My target is an effective hole mass of 0.828 mₑ for ZnSn3O4 (P4mm), with a tolerance of 0.009 mₑ. I vary the pressure and calculate each setting with r2SCAN+rVV10 in the unnamed code. Runs are possible only at 0, 1.5, 3 and 4.5 GPa, so the answer has to come from these settings.

I started at 1.5 GPa, which gives 0.876 mₑ. The result lies above the target. To find out which way to go, I added a run at 4.5 GPa, with a result of 1.000 mₑ. A straight line through the last two runs reaches the target at about 0.3 GPa. The nearest available setting is 0 GPa, which gives 0.823 mₑ. This is within the tolerance, so I stopped the search after three runs.